At which biaxial strain in the (0001) plane does the volume per atom of IrRu3 (P3m1) reach 13.266 Å³, within 0.030 Å³? We answer this with PET-OMAD-S calculations in UPET 0.3.1. The available settings are -3.6, -2.4, -1.2 and 0 %, and no others can be used for a run.

Our first calculation is at -3.6 %. It gives 12.807 Å³. The current value is too low, and since stretching a crystal usually gives it more volume, we choose -1.2 % for the next run. It yields 13.263 Å³. This matches the target of 13.266 Å³ within the tolerance, so the search stops after two runs.